At which pressure does the density of LaCeRu4 (F-43m) come to 10.725 g/cm³, within a tolerance of 0.040 g/cm³? To answer this, a series of MACE-MPA-0 calculations was run in MACE. Calculations are available only at 0, 4, 8, 12 and 16 GPa, so the answer can be given only in terms of these settings.

A first calculation at 0 GPa gives a value of 10.262 g/cm³.

It is established that pressure raises the density. As the value found up to this point is too low, the search continued at 4 GPa, where the calculation gave 10.508 g/cm³.

The last two runs, joined by a straight line, suggest that the target lies at about 7.5 GPa. The next run therefore uses 8 GPa, the nearest setting available, and gives 10.732 g/cm³.

The result is thus within the tolerance, which concludes the search after three runs.